The task is to find the biaxial strain in the (10-10) plane at which ScInO3 (R3c) has a mean nearest-neighbour distance of 2.0683 Å, to within 0.0007 Å. Each run uses r2SCAN in the unnamed code. Runs can only be done at -1, -0.5, 0, +0.5 and +1 %. Nothing in between is available.

A first run at −0.5 % gives a value of 2.0725 Å.

So far the result is too high. It is known that stretching a crystal usually moves its atoms apart. This points to −1 % as the next setting, and it gives 2.0682 Å.

The target of 2.0683 Å is met within the tolerance, and the search finishes after two runs.

For exactly 2.0683 Å, interpolation between the runs suggests about −0.988 %.